Using PBE0 in PySCF 2.15.1, we look for a crystal with a band gap of 2.05 eV, within 0.06 eV, among 11 crystals that contain silver. The candidates are calculated one by one. All calculations start from structures relaxed beforehand with PBE. Each candidate comes with a known mean atomic mass, shown in this table.

| candidate | structure | mean atomic mass (u) |
|---|---|---|
| LiAgCl2 | P3m1 | 46.43 |
| KAg2PS4 | I-42m | 51.76 |
| CuAgHgI4 | P222 | 125.66 |
| KIn2AgSe4 | I-4 | 86.56 |
| CuAg2TeS3I | Cm | 78.75 |
| AgBr | zinc blende | 93.89 |
| AgCl | CsCl type | 71.66 |
| AgBiSe2 | R-3m | 118.70 |
| BaAg2SnSe4 | I222 | 98.46 |
| AgCl | wurtzite | 71.66 |
| AgBr | rock salt | 93.89 |

Earlier results tell us something useful here: among crystals that contain silver, the band gap is mostly smaller when the mean atomic mass is higher. The choice of candidates follows this trend.

For AgCl (CsCl type), our first candidate, the calculation gives 2.28 eV. The result is above the target. We therefore pick a crystal with a higher mean atomic mass, CuAg2TeS3I (78.75 u), and get 2.15 eV. Drawing a straight line through the last two points, we expect the target at a mean atomic mass of about 84.20 u. We pick KIn2AgSe4, whose mean atomic mass of 86.56 u is nearest, and get 1.84 eV. The search ends here without a hit. The rule that guided it, combined with what we computed, points to a mean atomic mass somewhere from 78.75 u to 86.56 u. There is no untried candidate in that interval, so we stop. For the record, the closest result was the one for CuAg2TeS3I, at 2.15 eV.